Using HSE06@PBE in GPAW 26.7.0, the minimum direct gap is calculated for one candidate after another, in order to find which of 9 crystals that contain selenium reaches 0.63 eV within 0.04 eV. The geometries used here come from a relaxation carried out beforehand with rev-vdW-DF2.

The mean atomic mass is known for every candidate and is given in the following table.

```
candidate          mean atomic mass (u)
HfSnSe2S2 (P3m1)                     87
Sn3SeO6 (P-1)                        53
Pb8Te2Se3S3 (Pm)                    140
Sn2SeS (Pmn2_1)                      87
WMo3Te5Se3 (P3m1)                   112
MoTeSe (C2/m)                       101
Pb4Se3S (Pmm2)                      137
Ga4TeSe3 (P6_3mc)                    80
Sn4Se5S3 (Cm)                        80
```

The choice is guided by earlier results for crystals that contain selenium: where the mean atomic mass is higher, the minimum direct gap mostly takes a smaller value. Starting with HfSnSe2S2, the calculated minimum direct gap is 1.65 eV. Since the value is too high, a candidate with a higher mean atomic mass is chosen, namely Pb4Se3S (137 u). The calculation gives 0.62 eV. The search is thus complete: this crystal meets the requirement within the tolerance.